Screening of crystals of space group R3m that contain sulfur for a target formation energy

Which of 13 crystals of space group R3m that contain sulfur has a formation energy of -0.619 eV/atom, within 0.020 eV/atom? The formation energy is calculated with PW91 in SIESTA, one candidate at a time. The mean atomic mass of each candidate is already known:

| candidate | mean atomic mass (u) |
|---|---|
| Mg3Cd2TeS4 | 55.4 |
| CdZnS2 | 60.5 |
| MgZn4S5 | 44.6 |
| MgHg4SeS4 | 103.4 |
| CdHgSeS | 106.0 |
| MgZn4SeS4 | 49.3 |
| Cd4HgS5 | 81.1 |
| Be4CdS5 | 30.9 |
| Cd7SeS6 | 75.6 |
| Mg4CdS5 | 37.0 |
| Zn3Cd2TeS4 | 67.7 |
| Zn4HgS5 | 62.2 |
| MgCd4SeS4 | 68.1 |

For crystals of space group R3m that contain sulfur, earlier results link a higher mean atomic mass to a higher formation energy in most cases. The choice of the next candidate follows this trend.

The calculation for Be4CdS5 comes first and yields -0.943 eV/atom.

This is too low, so the next candidate has a higher mean atomic mass: Zn4HgS5, at 62.2 u. It gives -0.717 eV/atom.

A linear estimate from the last two results points to a mean atomic mass of about 75.8 u. The closest remaining candidate is Cd7SeS6, at 75.6 u, which gives -0.672 eV/atom.

To raise the result, a crystal with a higher mean atomic mass is taken: Cd4HgS5 (81.1 u). Its result is -0.629 eV/atom.

This is the crystal that was looked for, and the search stops here.